The task is to pick, from 16 crystals that contain zinc, the one whose formation energy is -0.63 eV/atom within 0.08 eV/atom. We work through the candidates one by one, using vdW-DF-cx in SIESTA. Before we start, it helps to look at the mean nearest-neighbour distance of each candidate, which is known from earlier calculations.

| candidate | structure | mean nearest-neighbour distance (Å) |
|---|---|---|
| Mg3Zn2CdSe6 | P3m1 | 2.53 |
| Mg3Zn2CdS6 | Pm | 2.41 |
| Mg3Zn2CdO6 | Pm | 2.00 |
| ZrZnCu2Se4 | I-42m | 2.46 |
| Zn4SiSnO8 | F-43m | 1.90 |
| CaZn2Cu3 | Cmmm | 2.59 |
| MgZn2Sn3O6 | P3m1 | 2.10 |
| Mg3Zn2O5 | R-3m | 2.13 |
| ZnCdTe2 | R-3m | 2.92 |
| ZnCd2Te3 | P-3m1 | 2.95 |
| MgZn3S4 | P3m1 | 2.37 |
| MgZnTeSe | R3m | 2.54 |
| Ca2Zn5O7 | R3m | 2.00 |
| ZnCd2SeS2 | Imm2 | 2.44 |
| Ta3Zn | Pmm2 | 2.77 |
| Zn3Cd5Se7S | R3m | 2.55 |

Earlier results tell us something helpful about crystals that contain zinc: those with a larger mean nearest-neighbour distance mostly have a higher formation energy. We let this guide the search.

1. Starting with ZnCd2Te3, we get a formation energy of -0.22 eV/atom.
2. The result is above the target. Following the rule of thumb, we move to a smaller mean nearest-neighbour distance and choose Ta3Zn (2.77 Å), which gives 0.15 eV/atom.
3. The rule of thumb did not hold for Ta3Zn, whose result moved away from the target. Other things besides the mean nearest-neighbour distance play a role, so the search goes on. To bring the value down toward the target, we try ZnCd2SeS2, with a smaller mean nearest-neighbour distance of 2.44 Å. The result is -0.68 eV/atom.

We are now close enough to the target of -0.63 eV/atom, and this crystal is the one we wanted.